**Picking out one of the crystals of space group P3m1 by its effective electron mass**

The question is which of 8 crystals of space group P3m1 reaches an effective electron mass of 0.267 mₑ, give or take 0.010 mₑ. Each candidate gets its own rev-vdW-DF2 calculation in CP2K 2026.2. All structures had already been relaxed with r2SCAN before these calculations.

Let's start from what we have: the minimum direct gap of every candidate, known from earlier calculations.

```
candidate	minimum direct gap (eV)
SiC	3.21
SnC	1.67
Al5BN6	4.23
Sc5BN6	1.92
MgZnSeS	1.77
Zn3Te2Se	0.42
AlGa4BN6	2.41
Mg4SiGeO8	4.00
```

Earlier results for crystals of space group P3m1 show that those with a larger minimum direct gap mostly have a larger effective electron mass. We can use that to guide the choice.

We start with MgZnSeS, and its effective electron mass comes out at 0.171 mₑ. This is too low. A crystal with a larger minimum direct gap is next. This is AlGa4BN6, with a minimum direct gap of 2.41 eV. It gives 0.261 mₑ. So the search stops here: this crystal is the one, found after two runs.